### Adjustment of strain along [0001] under uniaxial stress toward a set maximum zone-centre phonon frequency without LO shift for GaBP2 (R3m)

This search sought the strain along [0001] under uniaxial stress giving GaBP2 (R3m) a maximum zone-centre phonon frequency without LO shift of 721.87 cm⁻¹, within 1.00 cm⁻¹. All runs used PBEsol with VASP 6.6.1. Runs were possible only at -1, -0.5, 0, +0.5 and +1 %.

Run 1 was made at −0.5 % and gave 728.04 cm⁻¹. The value was above the target. With a single run the direction was unknown, so a second run followed at −1 %, giving 734.03 cm⁻¹. A linear estimate from the last two runs put the target near +0.02 %. The run at 0 %, the closest setting available, gave 722.04 cm⁻¹. As this lay within the tolerance, the search stopped here, having used three runs.